Candidates from a set of 11 crystals of two elements are calculated in turn, with PBEsol in the unnamed code, until one has a mean nearest-neighbour distance within 0.03 Å of 2.43 Å.

For all candidates, the mean atomic mass is known in advance. The values are as follows.

```json
[
  {"candidate": "CuAu3", "structure": "Cu3Au type", "mean atomic mass (u)": 163.61},
  {"candidate": "NbC", "structure": "zinc blende", "mean atomic mass (u)": 52.46},
  {"candidate": "Cu5Sn", "structure": "C2", "mean atomic mass (u)": 72.74},
  {"candidate": "AlAg", "structure": "WC type", "mean atomic mass (u)": 67.43},
  {"candidate": "CoAs2", "structure": "P2_1/c", "mean atomic mass (u)": 69.59},
  {"candidate": "ZrAg5", "structure": "P4/mmm", "mean atomic mass (u)": 105.10},
  {"candidate": "In2Ni", "structure": "CdI2 type", "mean atomic mass (u)": 96.11},
  {"candidate": "Zn2Si", "structure": "cubic Laves", "mean atomic mass (u)": 52.95},
  {"candidate": "IrRu5", "structure": "R32", "mean atomic mass (u)": 116.26},
  {"candidate": "Sc2O3", "structure": "Pbcn", "mean atomic mass (u)": 27.58},
  {"candidate": "Fe7Ni", "structure": "Cmmm", "mean atomic mass (u)": 56.20}
]
```

In earlier results for crystals of two elements, the mean atomic mass and the mean nearest-neighbour distance mostly rise together: a higher mean atomic mass comes with a larger mean nearest-neighbour distance. The search uses this.

The search starts with Sc2O3, which gives 2.06 Å. This is too low, so a crystal with a higher mean atomic mass is next: Cu5Sn, with 72.74 u. It gives 2.59 Å. By a linear estimate from the last two results, the target corresponds to a mean atomic mass near 59.11 u. Fe7Ni, with 56.20 u, is the closest remaining candidate and gives 2.42 Å. The result matches the target of 2.43 Å within the tolerance. This crystal is the one looked for.